This page records a search for the pressure that brings the lattice parameter c of VMnO3 (R-3) to 13.976 Å (tolerance 0.010 Å), using PBE in VASP. The only settings available for runs are 0, 1.5, 3 and 6 GPa.

I began with 0 GPa and got 14.194 Å.

The result so far is too high. Since pressure usually shortens the lattice parameters, I moved to 3 GPa, which gives 14.081 Å.

From a linear estimate over the last two runs, the target should be near 5.8 GPa. The nearest setting I can use is 6 GPa: 13.978 Å.

This meets the target of 13.976 Å within the tolerance, and I stopped after three runs.